Target: a density of 6.09 g/cm³, within 0.09 g/cm³, among 14 crystals that contain arsenic. Each candidate is calculated in turn with r2SCAN+D3(BJ) in the unnamed code. For guidance, the already known mean atomic mass of every candidate is tabulated below.

| candidate | structure | mean atomic mass (u) |
|---|---|---|
| AlGa2As2N | P3m1 | 55.0 |
| AlGa2As3 | P3m1 | 65.2 |
| AlGa3InAs5 | R3m | 72.6 |
| BAs | zinc blende | 42.9 |
| CaBiAsO6 | P312 | 46.7 |
| Ga2AsP | R3m | 61.3 |
| InBAsN | P-6m2 | 53.6 |
| As3PTe6 | Cm | 102.1 |
| As3PTe6 | Pm | 102.1 |
| In6SbAs2P3 | P31m | 87.8 |
| SbAsS3 | C2/m | 58.6 |
| Zn2Ge2AsP3 | C2 | 55.5 |
| B2AsN | Amm2 | 27.6 |
| LiAsO2 | P3m1 | 28.5 |

Among crystals that contain arsenic, a higher mean atomic mass has mostly gone with a higher density in earlier results. The choice is guided by this. A first calculation, for AlGa2As2N, gives 5.04 g/cm³. The result is too low, so a crystal with a higher mean atomic mass is taken next: In6SbAs2P3, with 87.8 u. It gives 5.26 g/cm³. Below target, so the next candidate has a higher mean atomic mass: As3PTe6 (Cm) at 102.1 u, giving 6.08 g/cm³. The target of 6.09 g/cm³ is met by this crystal. The search is complete after three runs.